### The volume per atom of TiNbAlRu (F-43m) as a function of pressure

The target is a volume per atom of 15.410 Å³ for TiNbAlRu (F-43m), within 0.040 Å³. We calculate with MACE-MPA-0 in MACE to locate the pressure that gives it. Runs are available at 0, 2.5, 5, 7.5 and 10 GPa and at no other setting.

The search begins at 0 GPa, which gives 16.052 Å³. The value so far is too high. Since pressure lowers the volume per atom, the search moves to 5 GPa, which gives 15.600 Å³.

The last two runs define a straight line that hits the target at about 7.1 GPa. We calculate at the nearest available setting, 7.5 GPa, which gives 15.402 Å³. That meets the target of 15.410 Å³ within the tolerance, and the search stops after three runs.